A search was made for the strain along [100] under uniaxial stress at which the band gap of Si2GeSnO8 (Immm) equals 3.50 eV to within 0.01 eV, using r2SCAN as implemented in GPAW. Calculations are available only at -2, -1, 0, +1 and +2 %, so the search is confined to these settings.

The value obtained at +2 %, the starting point, is 3.20 eV.

With the first run placed at one end of the range of settings and its result too low, the remaining candidates all lay on one side, and the following run, at +1 %, gave 3.28 eV.

From the last two runs, a linear estimate puts the target at roughly -1.8 %. The closest setting that can be used is -2 %, where the value is 3.50 eV.

The result of 3.50 eV at -2 % lies within the tolerance, and the search ends after three runs.